At which strain along [100] under uniaxial stress does the band gap of GaIn3O6 (Pm) reach 2.31 eV, within 0.01 eV? Calculations with HSE06@PBE in GPAW 26.7.0 are used to find out. For the record, PBEsol was used to relax the crystal structures before these values were calculated. The available settings are limited to 0, +1, +2 and +3 %.

The first run, at +1 %, gives 2.38 eV. Since the result is above the target and one run cannot show the way, the next run is at +2 %. It comes out at 2.35 eV.

A straight line through the last two runs reaches the target at about +3.3 %. The nearest available setting is +3 %, which gives 2.31 eV. That falls within tolerance, which finishes the search in three runs.